The question addressed here is which of 9 crystals that contain aluminium reaches a band gap of 3.71 eV, allowing a deviation of 0.10 eV. Candidates were calculated singly with RPBE in GPAW. The crystal structures used here had previously been relaxed with PBE.

The known mean atomic masses of the candidates are as follows.

```
candidate   structure  mean atomic mass (u)
GaAlSb2          P3m1                  85.1
TiAl2Ru2W        Imm2                  81.3
Al3NiCuRu3       Amm2                  63.3
TiAl2Co        P4/mmm                  40.2
Ba2TaAlO6      P4/mmm                  57.9
Sc2AlInO6          R3                  32.8
Ta3AlC2      P6_3/mmc                  99.0
Al2SbP          P-4m2                  51.7
Sr2TaAlO6       Fm-3m                  47.9
```

Earlier results for crystals that contain aluminium show that those with a higher mean atomic mass mostly have a smaller band gap. This tendency guides the choice of the next candidate.

For TiAl2Co, the first candidate, the calculated band gap is 0.00 eV. To raise the result, a candidate with a lower mean atomic mass is needed. Sc2AlInO6, at 32.8 u, gives 3.72 eV. The result falls within the tolerance, so this crystal is the one that was looked for, and the search ends after two runs.